Among 10 antimony-doped crystals, we look for one whose maximum gap near the Fermi level is 0.833 eV, allowing 0.090 eV. Each candidate's maximum gap near the Fermi level is calculated in turn using PBEsol in the unnamed plane-wave code.

We begin from the distances to the site's neighbours obtained in earlier calculations, shown for each candidate in the table that follows.

| candidate | crystal structure | defect | mean distance to neighbours (Å) |
|---|---|---|---|
| CdPb3Te4 | R-3m | Sb-doped, cell of 32 atoms | 3.078 |
| AlBiO3 | R3c | Sb-doped, cell of 40 atoms | 2.343 |
| SrSiO3 | C2/c | Sb-doped, cell of 30 atoms | 1.971 |
| SrTiO3 | I4/mcm | Sb-doped, cell of 40 atoms | 1.968 |
| BP | wurtzite | Sb-doped, cell of 72 atoms | 2.156 |
| MnSiN2 | Pna2_1 | Sb-doped, cell of 32 atoms | 2.097 |
| Nb2O5 | C2/c | Sb-doped, cell of 42 atoms | 1.995 |
| HgTe | P3_221 | Sb-doped, +2.25% biaxial strain in the (0001) plane, cell of 24 atoms | 2.711 |
| ZnCdSn2O6 | R3 | Sb-doped, cell of 40 atoms | 2.039 |
| Ga2TeSe2 | I4_1md | Sb-doped, cell of 30 atoms | 2.626 |

Among antimony-doped crystals, a larger distance to the site's neighbours has mostly gone together with a smaller maximum gap near the Fermi level in earlier results. This trend, which we apply only within antimony-doped crystals, guides our choice. We start with Sb-doped HgTe and obtain a maximum gap near the Fermi level of 0.269 eV. The value is too low. A smaller distance to the site's neighbours should help, so we take Sb-doped Ga2TeSe2, whose distance to the site's neighbours is 2.626 Å, and obtain 0.860 eV. We have therefore found the crystal in question and can stop here.